We searched 11 crystals of space group C2/m for one with a minimum direct gap of 1.3 eV, within 0.2 eV. Each candidate was calculated in turn with G0W0@PBEsol in VASP. The crystal structures had been relaxed beforehand with PBE.

The known mean atomic mass of every candidate is listed below.

| candidate | mean atomic mass (u) |
|---|---|
| Y2Si2O7 | 31.5 |
| Y2Sc3AlN6 | 35.3 |
| ScAlN2 | 25.0 |
| LaNbPb2O6 | 74.2 |
| AlGaCu2O4 | 36.0 |
| Al2O3 | 20.4 |
| Si3SnO8 | 27.6 |
| SiGe2 | 57.8 |
| Ba2LaNbO6 | 60.2 |
| Y2Sc3InN6 | 42.6 |
| HfTi3O8 | 37.5 |

Earlier results for crystals of space group C2/m show that those with a higher mean atomic mass mostly have a smaller minimum direct gap. We used this to guide the choice.

1. We began with Y2Sc3AlN6, which gives 1.8 eV.
2. The value is too high. The next candidate, Y2Sc3InN6, has a higher mean atomic mass of 42.6 u and gives 2.2 eV.
3. Y2Sc3InN6 does not follow the rule of thumb, since its result lies further from the target. The mean atomic mass is not the only factor. To lower the result, we chose SiGe2, whose mean atomic mass is higher (57.8 u). This gives 1.4 eV.

It is therefore the crystal we were looking for. The search took three runs.